Calculations at the PBE level in VASP 6.6.1 were used to locate the biaxial strain in the (001) plane at which Hf2AlNi2 (P4/mbm) attains a mean nearest-neighbour distance of 2.5936 Å, to within 0.0020 Å. Runs can be carried out only at -0.8, 0, +0.8 and +1.6 %, with no intermediate settings.

At +0.8 %, the initial run returns 2.6060 Å. So far the value is too high. It is known that stretching a crystal usually moves its atoms apart, and the search therefore continues with −0.8 %, for which we obtain 2.5831 Å.

A straight line through the last two runs reaches the target at about −0.07 %. The nearest available setting is 0 %, which gives 2.5941 Å. Since this is within the tolerance, the search is complete after three runs.